At what biaxial strain in the (100) plane does the in-plane stress of AlCuSe2 (I-42d) reach 0.794 GPa, within 0.200 GPa? Calculations with r2SCAN in the unnamed plane-wave code are used to answer this. The settings open to calculation are restricted to -2, -1, +1 and +2 %.

The search begins at -2 %, which gives -1.871 GPa. The value so far is too low. Since more stretching needs more tensile stress, the next setting is +1 %, which gives 0.866 GPa. The result meets the target within the tolerance, and the search stops here, after two runs. Interpolated between the calculated points, a value of exactly 0.794 GPa lies at about +0.92 %.